## Crystals of four elements: looking for a chosen density

I look for a density of 5.52 g/cm³, within 0.20 g/cm³, among 8 crystals of four elements. The calculations are done with PBE+D3(BJ) in VASP, one crystal at a time.

What I have to start with is the mean atomic mass of each candidate, listed below.

| candidate | mean atomic mass (u) |
|---|---|
| ReSnSe2S2 (P-6m2) | 87.83 |
| W3MoSe6S2 (P3m1) | 98.78 |
| AlGa2InS4 (P3m1) | 51.19 |
| CaMgPBr (R3m) | 43.82 |
| Cu2SnP2Cl2 (Fmm2) | 54.09 |
| PtReSeS3 (P3m1) | 92.74 |
| TiSn3Se6S2 (P-3m1) | 78.50 |
| Mg3Bi2S2Cl8 (C2/m) | 55.91 |

Earlier results tell me that, for crystals of four elements, the density mostly follows the mean atomic mass. This guides which candidate I try next. To begin, I calculate Mg3Bi2S2Cl8 and obtain a density of 3.84 g/cm³. That is too low, so I turn to a crystal with a higher mean atomic mass: ReSnSe2S2, at 87.83 u. It gives 6.95 g/cm³. A straight line through the last two results puts the target at a mean atomic mass of about 73.15 u. Of the crystals left, TiSn3Se6S2 comes nearest, at 78.50 u, and it gives 5.50 g/cm³. That is within the tolerance, so this is the crystal I was looking for.